### How the biaxial strain in the (111) plane controls the strain normal to the plane of W (bcc)

Here the task is to find which biaxial strain in the (111) plane gives W (bcc) a strain normal to the plane of 1.9 %, within 0.2 %, and PBEsol calculations in the unnamed plane-wave code do the work. Keep in mind, though, that runs are possible at -2, -1, +1 and +2 % and nowhere in between.

Our opening run at +2 % yields −1.6 %. What we have so far is too low. Physics helps here: a crystal that is stretched in a plane usually gets thinner across it. Following that, the next setting is +1 %, and it gives −0.8 %. Following a straight line through the last two results lands us near −2.4 %. Running at the closest setting, −2 %, we get 1.9 %. That result is within the tolerance, and the search ends.